Which share of Al replaced by Ga brings the shear modulus of AlAs (rock salt) to 50 GPa? We accept results within 1 GPa. Each run is done with UPET at the PET-MAD-S 1.6 level. Runs are only possible at 0, 25, 50, 75 and 100 %.

We start at 25 %. The result is 46 GPa. The result lies below the target. A second run at 75 % should show the direction. It gives 38 GPa.

We moved in the wrong direction. So we switch to the other side and try 0 %. The result is 50 GPa. The result falls within the tolerance. The search is done, with three runs in total.